Which of 11 crystals that contain sodium has a band gap of 5.96 eV, within 0.10 eV? The band gap is calculated with PBE in Quantum ESPRESSO, one candidate at a time.

The following values of formation energy come from earlier calculations on the candidates.

```
candidate,formation energy (eV/atom)
Na5In3O4 (C2/m),-0.863
NaLiNb2Se6 (R3),-0.727
NaLiSc2F8 (P2/m),-3.504
RbNa2BO3 (Pmmn),-1.954
NaLiNi2O4 (P2/m),-1.173
K5NaS3 (P-62m),-0.903
NaRu2BiO6 (P4/mmm),-1.023
Na2LiN3O6 (Imm2),-0.847
Na2LiOs2O6 (R-3),-1.272
NaZrTiBiO6 (Cm),-2.453
NaSbF4 (R-3m),-2.398
```

For crystals that contain sodium, earlier results link the formation energy to the band gap: where the formation energy is higher, the band gap is mostly smaller. The choice of candidates follows this.

NaRu2BiO6 comes first and gives a band gap of 0.00 eV. With the value too low, the next candidate is NaLiSc2F8, with a lower formation energy (−3.504 eV/atom). It yields 5.97 eV. This crystal satisfies the target, and no further candidates are needed.